### Search among films with (100) faces for a set minimum direct gap

Using GPAW with PBE, candidates among 13 films with (100) faces are calculated one by one until one has a minimum direct gap of 1.02 eV, within 0.10 eV.

Listed here: mean nearest-neighbour distance for every candidate, taken from earlier calculations.

| candidate | crystal structure | film | mean nearest-neighbour distance (Å) |
|---|---|---|---|
| ZrGeO4(100) | I-4m2 | 3.9 Å | 1.8840 |
| Na3AsSe4(100) | P-42_1c | 18.6 Å | 2.6009 |
| GeO2(100) | rutile | 9.0 Å | 1.8769 |
| CdBiS2Br(100) | C2/m | 19.9 Å | 2.6278 |
| YScAlN3(100) | C2/m | 14.4 Å | 2.0686 |
| Bi2Se3(100) | Pnma | 17.5 Å | 2.7805 |
| Zn2CdSeS2(100) | Imm2 | 8.0 Å | 2.3701 |
| CsNa2BO3(100) | Pmmn | 11.7 Å | 1.8757 |
| CdSO4(100) | Pmn2_1 | 9.9 Å | 1.6228 |
| CaCdF4(100) | Pmmn | 3.9 Å | 2.2437 |
| Ga5Sb2As3(100) | C2 | 9.4 Å | 2.5642 |
| MgZnF4(100) | P-42_1m | 4.7 Å | 1.9539 |
| Ga5Sb4As(100) | Imm2 | 8.7 Å | 2.6009 |

Guide for the choice: in earlier results for films with (100) faces, a larger mean nearest-neighbour distance mostly comes with a smaller minimum direct gap. Run 1 is CdSO4(100). Result: 3.03 eV. To bring the value down, CaCdF4(100) is chosen (mean nearest-neighbour distance 2.2437 Å, larger). Result: 4.11 eV. Contrary to the guide, CaCdF4(100) gives a result further from the target. The search goes on with the mean nearest-neighbour distance as a rough pointer only. Since the value is too high, a crystal with a larger mean nearest-neighbour distance is chosen next. This is Bi2Se3(100), with 2.7805 Å, and it gives 1.01 eV. This crystal fits the target, and the search ends after three runs.